Which of 11 films with (10-10) faces has a surface energy of 0.247 J/m², within 0.050 J/m²? To answer this, the surface energy is computed with MACE-MPA-0, using MACE 0.3.16, for one candidate at a time. From earlier calculations, the mean nearest-neighbour distance is known for every candidate. The values are shown below.

| candidate | crystal structure | film | mean nearest-neighbour distance (Å) |
|---|---|---|---|
| Li3Al2GaO6(10-10) | P31m | 4.6 Å | 1.776 |
| MnNiTe2(10-10) | P-3m1 | 10.5 Å | 2.653 |
| Sn3Te2S(10-10) | P-3m1 | 11.2 Å | 2.927 |
| CuO(10-10) | wurtzite | 5.3 Å | 1.851 |
| BeO(10-10) | wurtzite | 14.0 Å | 1.618 |
| Pd2Si(10-10) | P-62m | 5.7 Å | 2.417 |
| CdPbTe2(10-10) | R-3m | 5.2 Å | 2.904 |
| BaCu(10-10) | P6_3/mmc | 7.7 Å | 2.855 |
| Na2Li4InSb(10-10) | R-3m | 4.2 Å | 2.847 |
| NiPd(10-10) | R-3m | 4.6 Å | 2.465 |
| NiBi(10-10) | NiAs type | 10.9 Å | 2.641 |

Among films with (10-10) faces, a larger mean nearest-neighbour distance has mostly gone with a lower surface energy in earlier results, and the search makes use of this. For the first candidate, NiBi(10-10), the calculated surface energy is 0.700 J/m². Since the result is above the target, a crystal with a larger mean nearest-neighbour distance is chosen next. This is Sn3Te2S(10-10), whose mean nearest-neighbour distance is 2.927 Å, and its result is 0.232 J/m². This crystal meets the target of 0.247 J/m² within the tolerance, and the search ends after two runs.